For MgAg (CsCl type), the aim is to find the share of Mg replaced by Li at which the entropy at 298 K comes to 35.54 J/(K·mol of atoms), within 0.20 J/(K·mol of atoms), using PBEsol calculations in VASP. Only the settings 0, 33.3, 66.7 and 100 % were available for the runs.

With 0 % as the first setting, the result is 37.93 J/(K·mol of atoms). A value that is too high at an end of the range leaves just one direction to go. So the search moves to 33.3 %. This run gives 37.14 J/(K·mol of atoms). Still short of the target after a step in the right direction, the search goes on to 66.7 %. The result is 35.61 J/(K·mol of atoms). This is within the tolerance, so the search ends here.

In the table below, the runs described above appear in the order in which they were carried out.

```
share replaced (%)  entropy at 298 K (J/(K·mol of atoms))
0                                                   37.93
33.3                                                37.14
66.7                                                35.61
```